# Search for a target longitudinal speed of sound among crystals of space group Amm2

Among 12 crystals of space group Amm2, we seek one with a longitudinal speed of sound of 4.028 km/s within 0.100 km/s. The longitudinal speed of sound is calculated for one candidate at a time with r2SCAN in the unnamed code.

The volume per atom of each candidate, known from earlier calculations, is listed below.

```
candidate   volume per atom (Å³)
Ta5V3N8                    9.888
WMoO6                     14.099
Al4As3P                   22.273
V2CrRh5                   13.436
BaSrCu2Ge6                20.580
ZrTi3N2                   13.233
Ta2MoCN2                  11.336
V3Rh5                     13.417
MgTa2O6                   17.025
Ta5Mo3N8                  10.391
Ga3InSb4                  30.433
MgZn2CdO4                 13.412
```

The choice of the next candidate is informed by earlier results for crystals of space group Amm2, in which the longitudinal speed of sound tends to be lower where the volume per atom is larger. The first candidate is MgZn2CdO4, with a calculated longitudinal speed of sound of 5.511 km/s. The value lies above the target. The next candidate, BaSrCu2Ge6, has a larger volume per atom of 20.580 Å³ and gives 4.330 km/s. From a straight line through the last two results, a volume per atom of about 22.413 Å³ is expected to meet the target. The remaining candidate nearest to this is Al4As3P, at 22.273 Å³, giving 6.463 km/s. The result for Al4As3P moved away from the target, contrary to the rule of thumb, indicating that the volume per atom is not the only factor. The search continues. With the result too high, Ga3InSb4 is selected for its larger volume per atom (30.433 Å³). Its calculated value is 4.007 km/s. Accordingly, this is the crystal in question, and the search ends here.